Share of Si replaced by Sn required for a target density of Mg2Si (antifluorite)

Target: a density of 2.453 g/cm³ for Mg2Si (antifluorite), within 0.080 g/cm³, set by share of Si replaced by Sn. Runs use PBEsol in VASP. The choice of setting is restricted to 0, 25, 50, 75 and 100 %.

Starting at 0 % gives 2.014 g/cm³. The first run sat at one end of the settings and fell short of the target. Only one side is left to search, so 50 % comes next, with 2.908 g/cm³. By a straight line through the last two results, the target lies at about 25 %. Run at the nearest setting, 25 %: 2.484 g/cm³. This meets the target within the tolerance, and no further runs are needed.

The following table collects each run described, in chronological order.

| share replaced (%) | density (g/cm³) |
|---|---|
| 0 | 2.014 |
| 50 | 2.908 |
| 25 | 2.484 |